# Searching crystals of space group Immm that contain oxygen for one with the wanted band gap

The question was which of 9 crystals of space group Immm that contain oxygen has a band gap of 3.56 eV, to within 0.10 eV. I calculated the band gap for one candidate at a time with PBEsol in Quantum ESPRESSO.

For each candidate, the formation energy is known from earlier work, and I've listed it below.

```
candidate      formation energy (eV/atom)
Ca2Cu3O5                          -1.5518
Ca2Hf4ZnSnO12                     -3.0427
BaMg2O3                           -2.6783
Cd2CuO3                           -0.8218
K2TiO3                            -2.1522
Li2TiO3                           -2.7173
ZrHf2O6                           -3.5345
Ba2CuO3                           -2.0395
Na2TiO3                           -2.3589
```

For crystals of space group Immm that contain oxygen, previous results suggest that where the formation energy is higher, the band gap is mostly smaller. I let that guide the search.

For Ca2Hf4ZnSnO12, the first candidate, the band gap came out as 3.30 eV. With the result too low, I turned to ZrHf2O6, which has a lower formation energy (-3.5345 eV/atom), and obtained 3.53 eV. So this is the crystal in question, and the search ended after two runs.